Calculations with LDA in VASP are used to find which of 11 crystals of two elements reaches a maximum zone-centre phonon frequency without LO shift of 550 cm⁻¹, within 10 cm⁻¹. We go through the candidates one by one. Before we begin, it helps to see what is known. Earlier calculations give the following mean nearest-neighbour distances for the candidates.

```
candidate           mean nearest-neighbour distance (Å)
TiMo (Cmmm)                                        2.61
MoS2 (R3m)                                         2.38
Al2Co (Cmmm)                                       2.45
GeSn (zinc blende)                                 2.62
ZrGe (rock salt)                                   2.69
CuRu (P4/mmm)                                      2.51
OsB2 (P6_3/mmc)                                    1.96
TiC (rock salt)                                    2.13
LiI (rock salt)                                    2.91
ScPt3 (Cu3Au type)                                 2.78
WO3 (ReO3 type)                                    1.90
```

Among crystals of two elements, a larger mean nearest-neighbour distance has mostly gone with a lower maximum zone-centre phonon frequency without LO shift in earlier results. This helps us decide which candidate to try. The first candidate is MoS2, which gives 470 cm⁻¹. We are below the target, so the next crystal should have a smaller mean nearest-neighbour distance. TiC fits, with 2.13 Å, and gives 552 cm⁻¹. This crystal meets the target of 550 cm⁻¹. The search took two runs.